Reaching a wanted mean nearest-neighbour distance in FeCo (Cmmm): a scan of the strain along [100] under uniaxial stress

For FeCo (Cmmm), the strain along [100] under uniaxial stress is varied until the mean nearest-neighbour distance reaches 2.4558 Å within 0.0005 Å, with each run calculated by PET-OMat-S in UPET. At settings other than 0, +1.5, +3 and +4.5 %, no runs could be done.

We start at 0 %, which gives 2.4465 Å. Up to this point the value was too low. It is known that stretching a crystal usually moves its atoms apart, so the search moved to +3 % and obtained 2.4524 Å. A linear estimate based on the last two runs points to about +4.7 %. We therefore run at +4.5 %, the closest available setting, and obtain 2.4556 Å. The difference from the target is within the tolerance, and the search was complete after three runs.